Given 9 crystals that contain carbon, we look for one whose mean nearest-neighbour distance equals 1.71 Å within 0.02 Å, calculating candidates one by one with LDA in SIESTA. The mean atomic mass is already known for each candidate:

| candidate | structure | mean atomic mass (u) |
|---|---|---|
| In2W2PC | Amm2 | 107 |
| TaSiC2 | R3m | 58 |
| Ta2NbMoC4 | Cmm2 | 75 |
| Li2C3 | C2/m | 10 |
| NbAlSiC | P-3m1 | 40 |
| Si5C | P3m1 | 25 |
| Na2Cd2TeC | Pmm2 | 68 |
| NbSiSnC | R3m | 63 |
| Hf4CN | P2/c | 123 |

In earlier results for crystals that contain carbon, crystals with a higher mean atomic mass mostly have a larger mean nearest-neighbour distance. This rule, which applies to crystals that contain carbon, directs the search.

1. The first run concerns NbAlSiC and gives 2.27 Å.
2. This result is too high. A crystal with a lower mean atomic mass is tried next. That is Li2C3, with a mean atomic mass of 10 u. It gives 1.71 Å.

The result meets the target of 1.71 Å, so this is the crystal that was looked for.